The aim is to identify, among 16 crystals that contain boron, a crystal whose band gap is 2.7 eV within 0.3 eV. Calculations with LAK in VASP are performed on one candidate at a time. The calculations rest on crystal structures obtained beforehand by relaxation with PBE. The mean atomic mass of each candidate is already known and is listed in the following table.

| candidate | mean atomic mass (u) |
|---|---|
| AgBO2 (I-42d) | 38 |
| In3B5N8 (C2) | 32 |
| Al3B5N8 (C2) | 15 |
| Hf4Mo2BN (P-3m1) | 116 |
| LiBF4 (Cmcm) | 16 |
| Nb2BO (R-3m) | 53 |
| ReBC (P6_3mc) | 70 |
| NaBF4 (Cmcm) | 18 |
| Ga2InBAs4 (P3m1) | 71 |
| NbB2 (P6/mmm) | 38 |
| FeCoB (Pbcm) | 42 |
| InBP2 (P-4m2) | 47 |
| Ga3In4BN8 (Pm) | 49 |
| KInBP2HO9 (P-1) | 25 |
| AlB3N4 (P3m1) | 14 |
| InBSbP (P3m1) | 70 |

In crystals that contain boron, a higher mean atomic mass has usually been associated with a smaller band gap. This observation, limited to crystals that contain boron, guides the order in which candidates are examined.

The initial candidate, AlB3N4, gives a value of 4.5 eV. This result is too high, so a crystal with a higher mean atomic mass is taken next: In3B5N8, whose mean atomic mass is 32 u. It gives 2.7 eV. With this value the search is complete, as this crystal meets the requirement.